# Search over strain along [100] under uniaxial stress for the volume per atom of Si2GeSnO8 (Immm)

The aim was a volume per atom of 9.32 Å³ for Si2GeSnO8 (Immm), with a tolerance of 0.01 Å³, reached by varying the strain along [100] under uniaxial stress. All runs were done in VASP at the LAK level. Runs were available for -2, -1, 0, +1 and +2 %, and only for these.

Starting at 0 %, the calculation returned 9.34 Å³.

The value so far was too high. Because stretching a crystal usually gives it more volume, the next run used -1 %, which gave 9.31 Å³. The result lay within the tolerance of the target, so no further runs were made.